# A crystal with a wanted surface energy among films with (110) faces

The task is to find, among 10 films with (110) faces, a crystal whose surface energy is 2.22 J/m² within 0.08 J/m². Each candidate is computed in turn with PBEsol in GPAW.

For each candidate, the mean nearest-neighbour distance from earlier calculations is listed here.

| candidate | crystal structure | film | mean nearest-neighbour distance (Å) |
|---|---|---|---|
| Pt2SiGe(110) | P4mm | 4.9 Å | 2.4550 |
| KNaLi2Te2(110) | Pmma | 9.3 Å | 2.8569 |
| NbC(110) | rock salt | 12.6 Å | 2.1673 |
| BeSe(110) | zinc blende | 5.4 Å | 2.1750 |
| Rb2IBr(110) | P4/mmm | 7.1 Å | 3.4402 |
| MgSc2Al(110) | Heusler | 7.3 Å | 2.9261 |
| Ta2O5(110) | Cmmm | 11.1 Å | 1.9056 |
| MgTe2(110) | Pa-3 | 12.4 Å | 2.7967 |
| MoB4(110) | Immm | 10.1 Å | 1.8299 |
| TiNbCu4(110) | Amm2 | 5.7 Å | 2.4987 |

Since earlier results for films with (110) faces show that a larger mean nearest-neighbour distance mostly comes with a lower surface energy, the mean nearest-neighbour distance serves as a guide. Starting with BeSe(110), the calculation gives a surface energy of 0.66 J/m². As the value falls short of the target, the next candidate should have a smaller mean nearest-neighbour distance. This is MoB4(110), at 1.8299 Å, which gives 2.29 J/m². This is the crystal we were looking for, so the search ends.